The task is to find out at which share of Ge replaced by Si the lattice parameter a of Ge3Sn (P3m1) equals 4.158 Å, within 0.007 Å, using calculations with GFN1-xTB in tblite. Only the settings 0, 33.3, 55.6 and 100 % can be used for the runs, so we have to pick from this list.

The calculation at 55.6 % comes first and gives 4.144 Å. This value is below the target. With only one run, we cannot yet tell which direction helps, so we try 100 % next and get 4.049 Å. Since the value moved away from the target, the next run is at 0 % instead, on the other side. It gives 4.188 Å. A linear estimate based on the last two runs points to about 22 %. At 33.3 %, the nearest available setting, the result is 4.161 Å. That is close enough to the target of 4.158 Å, so the search stops here after four runs.